This search concerns 11 crystals of space group P-6m2, of which one with a bulk modulus within 10 GPa of 116 GPa is to be found. Each candidate is evaluated separately in MACE with MACE-MPA-0. The following values of mean nearest-neighbour distance were taken from earlier calculations on the candidates.

| candidate | mean nearest-neighbour distance (Å) |
|---|---|
| Mn6AuIr | 2.57 |
| Tl3BrCl2 | 3.31 |
| W2Mo3N5 | 2.17 |
| TaNb4C2N3 | 2.24 |
| CoRe6Mo | 2.70 |
| HfNb3N4 | 2.23 |
| MgInAu2Sn | 2.81 |
| HfTaNi6 | 2.53 |
| HfNbNi6 | 2.53 |
| HfVNi6 | 2.52 |
| In2Ni3Cu | 2.53 |

For crystals of space group P-6m2, earlier results indicate that the bulk modulus is mostly lower where the mean nearest-neighbour distance is larger. The candidates are chosen on this basis. Starting with Tl3BrCl2, a value of 19 GPa was obtained. As the last result is too low, CoRe6Mo, with a smaller mean nearest-neighbour distance (2.70 Å), was calculated next and gave 310 GPa. As the last result is too high, MgInAu2Sn, with a larger mean nearest-neighbour distance (2.81 Å), was calculated next and gave 60 GPa. The search was ended without a match. On the basis of the results so far and the rule that guided the search, the wanted crystal is expected to have a mean nearest-neighbour distance between 2.70 Å and 2.81 Å, but none of the untried candidates falls in that range. The closest result was obtained for MgInAu2Sn, at 60 GPa.